The question addressed here is what pressure gives TaPtIrW (Pmm2) a mean nearest-neighbour distance of 2.748 Å, allowing a deviation of 0.002 Å. It is answered by calculations with PBE in ABINIT. Only the following settings can be computed: 0, 4, 8 and 12 GPa.

The search begins at 12 GPa, where the result is 2.742 Å. The result up to this point is too low. Given that pressure usually brings the atoms closer together, the setting 4 GPa is taken next, and it gives 2.763 Å.

According to a straight line through the last two values, the target should be met at roughly 9.7 GPa. The run at 8 GPa, the nearest setting available, gives 2.752 Å. The search ends without a setting that satisfies the tolerance. The target, 2.748 Å, falls between the results for the adjacent settings 8 GPa and 12 GPa. Of these, 8 GPa comes closest, giving 2.752 Å. Interpolating linearly, the target would be reached at approximately 9.6 GPa.